Searching over the pressure for a chosen density of OsB2 (Pmmn)

Here the goal is a density of 13.342 g/cm³ for OsB2 (Pmmn), within 0.020 g/cm³, and the setting to vary is pressure. All runs use r2SCAN in GPAW. As for the grid, it covers 0, 4, 8 and 12 GPa and nothing in between, since no other settings could be run.

The first run, at 0 GPa, gives 12.881 g/cm³. Given that pressure raises the density and that the result is too low, 4 GPa is next. That run returned 13.038 g/cm³. The last two results, joined by a straight line, hit the target at roughly 11.7 GPa. So next is 12 GPa, giving 13.336 g/cm³. That matches 13.342 g/cm³ within tolerance, so the search is done.